In this example we ask which of 12 crystals of four elements has an elastic constant C12 of 146.76 GPa, within 5.00 GPa. The elastic constant C12 is calculated for one candidate at a time, using PET-OMat-S in UPET. Before we begin, it is helpful to see the volume per atom of each candidate. The values in the table come from earlier calculations.

| candidate | structure | volume per atom (Å³) |
|---|---|---|
| CrFeNi2P2 | P-62m | 11.2 |
| Ti2TaRu4Mo | P4/mmm | 15.1 |
| V3Ga2Ni3N2 | P-4m2 | 11.5 |
| LuCoNiO4 | R3m | 12.0 |
| La2MnCoO6 | Fm-3m | 11.9 |
| SrZrPI | R3m | 27.5 |
| ZnCd3Te3Se | R3m | 33.0 |
| ZrHfNbN3 | I4mm | 11.7 |
| Al2InBAs4 | P3m1 | 22.5 |
| Ti6VC2N5 | R3m | 9.7 |
| Ti3Ta3SiGe2 | P-62m | 16.2 |
| Ba2NbFeO6 | P4/mmm | 14.0 |

For crystals of four elements, earlier results suggest a simple rule: where the volume per atom is larger, the elastic constant C12 is mostly lower. We let this rule guide the search.

To begin with, we calculate ZrHfNbN3 and find an elastic constant C12 of 242.78 GPa.

This is too high, so we next choose a crystal with a larger volume per atom: Al2InBAs4, whose volume per atom is 22.5 Å³. It gives 43.85 GPa.

If we draw a straight line through the last two results, we expect the target near a volume per atom of 16.9 Å³. The closest remaining crystal is Ti3Ta3SiGe2 (16.2 Å³), which yields 103.43 GPa.

Because this is too low, the next run is for LuCoNiO4, a crystal with a smaller volume per atom (12.0 Å³). It yields 115.97 GPa.

This is too low, so we next choose a crystal with a smaller volume per atom: La2MnCoO6, whose volume per atom is 11.9 Å³. It gives 143.30 GPa.

This is the crystal we were looking for, and the search ends here after five runs.